## A search among crystals of space group P3m1 for a given longitudinal speed of sound

The task is to find, among 9 crystals of space group P3m1, a crystal with a longitudinal speed of sound of 6.16 km/s, within 0.07 km/s. Candidates are calculated one at a time with PET-MAD-S 1.6 in UPET 0.3.1.

For each candidate, the volume per atom from previous calculations is given in the table below.

| candidate | volume per atom (Å³) |
|---|---|
| Mg6TeSe3S2 | 26.2 |
| Cu4TeSeS2 | 19.6 |
| Al4In2PN5 | 13.4 |
| ScAlP2 | 23.4 |
| LaAlInN3 | 12.8 |
| ZrHfNbN3 | 11.6 |
| Mg3Zn3SeS5 | 21.6 |
| Hf3Mo3C2N4 | 11.2 |
| Si2Ge3Sn | 23.7 |

In earlier results for crystals of space group P3m1, the longitudinal speed of sound is mostly lower when the volume per atom is larger. This relation is used to select the next candidate.

The search starts with Cu4TeSeS2, which gives 4.24 km/s.

With the result too low, the search turns to a smaller volume per atom. Hf3Mo3C2N4, with 11.2 Å³, gives 6.56 km/s.

The linear estimate from the last two results is a volume per atom of about 12.6 Å³. LaAlInN3, with 12.8 Å³, is the nearest remaining candidate. Its result is 5.73 km/s.

Drawing a straight line through the two latest results gives a volume per atom of roughly 12.0 Å³. Among the candidates left, ZrHfNbN3 (11.6 Å³) is closest and gives 6.20 km/s.

The search ends here, since this crystal meets the target within the tolerance.